Among 15 calcium-doped crystals, the workflow seeks one with a change in volume per atom within 0.10 % of 1.40 %, calculating the change in volume per atom with PET-OMAD-S in UPET for one candidate at a time.

The table lists the distance to the site's neighbours for each candidate, taken from earlier calculations.

| candidate | crystal structure | defect | mean distance to neighbours (Å) |
|---|---|---|---|
| Y4ScAs5 | I4/m | Ca-doped, cell of 40 atoms | 2.9205 |
| Ga3AgAs2Se2 | P-4m2 | Ca-doped, cell of 32 atoms | 2.7772 |
| BaB6 | Pm-3m | Ca-doped, cell of 56 atoms | 3.1017 |
| Y2Sc2AlN5 | R3m | Ca-doped, cell of 30 atoms | 2.4115 |
| MgSnAsP | I2_12_12_1 | Ca-doped, cell of 40 atoms | 2.7783 |
| Au5Sn | R32 | Ca-doped, cell of 24 atoms | 2.9549 |
| YB4 | P4/mbm | Ca-doped, cell of 40 atoms | 2.8116 |
| SrIn2 | P6_3/mmc | Ca-doped, cell of 24 atoms | 3.5483 |
| MgIn7 | Fm-3m | Ca-doped, cell of 32 atoms | 3.3265 |
| Sc2AlN3 | Immm | Ca-doped, cell of 30 atoms | 2.3106 |
| ScInN2 | P4/mmm | Ca-doped, cell of 32 atoms | 2.4017 |
| CdSe | wurtzite | Ca-doped, cell of 36 atoms | 2.7847 |
| LuAl2 | cubic Laves | Ca-doped, cell of 24 atoms | 3.2493 |
| CdS | wurtzite | Ca-doped, cell of 36 atoms | 2.6638 |
| Pd | fcc | Ca-doped, cell of 27 atoms | 2.7769 |

For calcium-doped crystals, the change in volume per atom is mostly smaller where the distance to the site's neighbours is larger, according to earlier results. The next candidate is chosen on this basis.

Starting with Ca-doped Pd, the result is 1.54 %.

Too high. A candidate with a larger distance to the site's neighbours is next, Ca-doped YB4 (2.8116 Å), which gives 0.31 %.

To raise the result, Ca-doped Ga3AgAs2Se2 is tried, with a smaller distance to the site's neighbours of 2.7772 Å. It gives 2.09 %.

Next, with a larger distance to the site's neighbours: Ca-doped CdSe (2.7847 Å), giving 1.13 %.

Next, with a smaller distance to the site's neighbours: Ca-doped MgSnAsP (2.7783 Å), giving 1.41 %.

This crystal is the one sought, and the search ends.